We search 11 crystals of space group Immm that contain oxygen for a band gap of 1.52 eV within 0.20 eV, running r2SCAN in the unnamed code for one candidate after another.

The table lists the formation energy of each candidate, taken from earlier calculations.

```
candidate      formation energy (eV/atom)
Ti2SiGeO8                         -2.7949
Ru3WO8                            -1.4722
HfSi3O8                           -2.9193
Y2TaAs3O                          -1.4862
Sr2NiTeO6                         -1.9222
Zr2TiO6                           -3.4436
ZrHf2Si4SnO16                     -2.8876
Hf3SnO8                           -3.2727
Zr3SnO8                           -3.2123
Ti3SnO8                           -2.9294
Zr4HfO10                          -3.6967
```

Previous results for crystals of space group Immm that contain oxygen show formation energy and band gap moving in opposite directions in most cases, with a higher formation energy usually paired with a smaller band gap. This guides the selection.

1. The first candidate is Zr4HfO10, with a band gap of 3.91 eV.
2. Above the target, so the search turns to a higher formation energy. Ti2SiGeO8, at -2.7949 eV/atom, yields 1.62 eV.

This crystal matches the target of 1.52 eV, and the search ends after two runs.